Which of these 11 crystals of space group P3m1 has a minimum direct gap of 0.76 eV, within 0.10 eV? To find out, we calculate the minimum direct gap candidate by candidate, with r2SCAN in GPAW 26.7.0. We take the crystal structures as relaxed earlier with PBEsol.

The following table shows the mean atomic mass for all candidates, taken as known.

| candidate | mean atomic mass (u) |
|---|---|
| Cd3HgSeS3 | 89.1 |
| ScGa2N3 | 37.7 |
| Cd3SeS2 | 80.1 |
| Si2Ge | 42.9 |
| Zn2CdTeS2 | 72.5 |
| MgPbTeSe | 109.5 |
| Al2GaAs2P | 50.8 |
| Al2Ga3InP6 | 47.0 |
| Mg3Se2S | 43.8 |
| GaIn3N4 | 58.8 |
| ScAlN2 | 25.0 |

Earlier results for crystals of space group P3m1 show that those with a higher mean atomic mass mostly have a smaller minimum direct gap. We use this to guide the choice of candidates.

We start the search with ScGa2N3 and obtain 2.65 eV. We are above the target, and a crystal with a higher mean atomic mass comes next: Cd3SeS2, at 80.1 u. Its result is 1.19 eV. The last two results give a linear estimate. The target should lie at a mean atomic mass of about 92.6 u. Among those left, Cd3HgSeS3 is closest at 89.1 u. It yields 0.80 eV. With this, the target of 0.76 eV is met, and the search among the crystals ends.